The mean nearest-neighbour distance of MoSiC2 (P3m1) as a function of strain along [0001] under uniaxial stress

At which strain along [0001] under uniaxial stress does the mean nearest-neighbour distance of MoSiC2 (P3m1) reach 1.926 Å, within 0.001 Å? Calculations with PBEsol in the unnamed code are used to answer this. Calculations are available at -1.5, 0, +1.5 and +3 % and at no other settings.

We begin at +1.5 %, where the calculation yields 1.933 Å.
It is known that stretching a crystal usually moves its atoms apart. Given a value that is too high, the search turns to 0 %, where the result is 1.926 Å.
With this result inside the tolerance, the search stops here, having taken two runs.